## Identifying a crystal with a specified effective electron mass among crystals of space group P31c

A search was undertaken among 11 crystals of space group P31c for an effective electron mass of 0.68 mₑ, within 0.05 mₑ. Candidates are treated individually, with PBEsol in VASP 6.6.1.

Earlier calculations provide the band gap for every candidate, as set out in the following table.

```
candidate   band gap (eV)
Si3N4                 4.5
KAlSnO4               2.7
Hf3Si3N8              2.3
Zr3Si3N8              2.0
Si3Ge3N8              3.5
Ge3N4                 2.2
AlGa2Ag3S6            1.0
KAlSiO4               4.5
KAlGeO4               3.8
Sn3N4                 0.3
Mg3SiGe2N6            0.5
```

Earlier results for crystals of space group P31c show that those with a larger band gap mostly have a larger effective electron mass, and this guides the choice of candidates. The first candidate is KAlSnO4, whose effective electron mass comes out as 0.46 mₑ. The result lies below the target. Accordingly, Si3Ge3N8 was selected, whose band gap of 3.5 eV is larger. Its calculation yielded 0.37 mₑ. Against expectation, the value for Si3Ge3N8 lies further from the target, so the band gap cannot account for everything. The search is continued nonetheless. Because the result is too low, a candidate with a larger band gap followed, namely Si3N4 with 4.5 eV. The calculated value is 0.69 mₑ. The result matches the target of 0.68 mₑ, so this is the crystal that was looked for.